Problem: at which strain along [11-20] under uniaxial stress does the density of states near the Fermi level of ZrTi5 (P-6m2) reach 1.11 states/eV per atom, within 0.01 states/eV per atom? We answer this with LDA calculations in SIESTA. These values were computed on structures relaxed beforehand with PBEsol. Calculations are available only at the following settings: 0, +1, +2 and +3 %.

At 0 %, the first result is 1.03 states/eV per atom. Since the opening run sat at an end of the available settings and fell short of the target, the search can move in one direction only. The next candidate is +1 %, which yields 1.04 states/eV per atom. Moving further in the same direction, to +3 %, we obtain 1.11 states/eV per atom. We have reached the target of 1.11 states/eV per atom within the tolerance, so we stop.

Below, the runs just described are set out in the order they were performed.

```
strain (%),DOS within 0.2 eV of the Fermi level (states/eV per atom)
0,1.03
1,1.04
3,1.11
```